This section records a search among 10 crystals with the rock-salt structure for one with a density of 14.6 g/cm³, within 0.5 g/cm³. Each candidate was calculated in turn with SCAN in GPAW. Below, each candidate is listed with its known mean atomic mass.

```json
[
  {"candidate": "NbN", "mean atomic mass (u)": 53.46},
  {"candidate": "VH", "mean atomic mass (u)": 25.98},
  {"candidate": "KBr", "mean atomic mass (u)": 59.50},
  {"candidate": "HfC", "mean atomic mass (u)": 95.25},
  {"candidate": "NaH", "mean atomic mass (u)": 12.00},
  {"candidate": "TaN", "mean atomic mass (u)": 97.48},
  {"candidate": "VN", "mean atomic mass (u)": 32.47},
  {"candidate": "CsF", "mean atomic mass (u)": 75.95},
  {"candidate": "ZnO", "mean atomic mass (u)": 40.69},
  {"candidate": "TaC", "mean atomic mass (u)": 96.48}
]
```

For crystals with the rock-salt structure, earlier results indicate that a higher mean atomic mass mostly goes with a higher density, and I chose the candidates with this in mind.

For the first candidate, ZnO, the density is 7.0 g/cm³.

The result lies below the target, so the next candidate was HfC, with a higher mean atomic mass of 95.25 u. Its result is 12.8 g/cm³.

Too low, so I looked for a higher mean atomic mass and took TaN (97.48 u). The result is 15.4 g/cm³.

That is too high, so I turned next to a crystal with a lower mean atomic mass: TaC, whose mean atomic mass is 96.48 u. It gives 14.6 g/cm³.

I therefore take this crystal as the answer to the search, after four runs in total.